**Finding the strain along [11-20] under uniaxial stress that gives MgZnO2 (P3m1) a chosen uniaxial stress**

Using PBEsol in VASP, we vary the strain along [11-20] under uniaxial stress for MgZnO2 (P3m1) until its uniaxial stress comes to 2.0 GPa, within 0.4 GPa. Keep in mind that runs can be done only at -3, -1.5, +1.5 and +3 %.

At -3 %, the first result is -3.8 GPa.

The current result is too low. We know that more stretching needs more tensile stress, so we move to -1.5 %, and the value there is -1.8 GPa.

A straight line through the two latest results hits the target at about +1.4 %. The closest setting is +1.5 %, with a result of 1.8 GPa.

That is close enough to the target of 2.0 GPa, and the search stops.